Exercise: the biaxial strain in the (001) plane that gives LaNi2 (cubic Laves) a chosen density

Problem: for LaNi2 (cubic Laves), which biaxial strain in the (001) plane brings the density to 8.891 g/cm³ within 0.020 g/cm³? Each trial is a PBE calculation in SIESTA. We may compute the crystal at -4.5, -3, -1.5 and 0 % and at no other setting.

At 0 %, the first run gives 8.581 g/cm³. The value is too low. We know that stretching a crystal usually lowers its density, so −3 % is the setting to try, and it yields 8.781 g/cm³. By a straight line through the last two runs, the target lies at about −4.6 %. Running −4.5 %, the closest available, yields 8.888 g/cm³. This matches 8.891 g/cm³ within the tolerance, which ends the search.